### Tuning the lattice parameter b of AlGaIn2AsP3 (Pmm2) by pressure

The question is at which pressure the lattice parameter b of AlGaIn2AsP3 (Pmm2) reaches 8.045 Å, to within 0.006 Å. We answer it by calculation with PBE in the unnamed code. It is worth stating the constraint explicitly: the only settings available for runs are 0, 1, 2 and 3 GPa.

At 2 GPa, the starting point, the result is 8.078 Å. The value so far is too high. Since pressure usually shortens the lattice parameters, the next setting should lie on the side this indicates, and so we take 3 GPa, which gives 8.042 Å.

With this the target of 8.045 Å is reached within the tolerance, and the search ends after two runs. Interpolated between the runs, the exact value of 8.045 Å would lie near 2.92 GPa.